**Tuning the maximum zone-centre phonon frequency without LO shift of Sr2CaO3 (P-3m1) through the biaxial strain in the (0001) plane**

The aim is to find the biaxial strain in the (0001) plane at which the maximum zone-centre phonon frequency without LO shift of Sr2CaO3 (P-3m1) reaches 486 cm⁻¹ within 2 cm⁻¹. Each run uses revPBE+D3 in SIESTA 5.4.2. Only the settings -2.4, -1.2, 0, +1.2 and +2.4 % are available for calculation.

The search starts at +2.4 %, which gives 450 cm⁻¹. At the starting setting, which lies at one end of the range, the value came out too low. All remaining candidates lie on one side of this setting. Of these, 0 % was run next. Its result is 471 cm⁻¹.

A linear estimate from the last two runs places the target near -1.7 %. The run at -1.2 %, the nearest available setting, gives 482 cm⁻¹. The change was in the right direction but too small. A run further on, at -2.4 %, gives 493 cm⁻¹. The settings -2.4 % and -1.2 % are neighbours among those available. The target of 486 cm⁻¹ lies between their results. Neither result is within the tolerance. The closer one comes from -1.2 %, with 482 cm⁻¹. A straight line between the two results reaches the target at about -1.6 %.

Every run described above appears in the table below, listed in the order it was made.

```
strain (%)	max. phonon at Γ, no LO shift (cm⁻¹)
2.4	450
0	471
-1.2	482
-2.4	493
```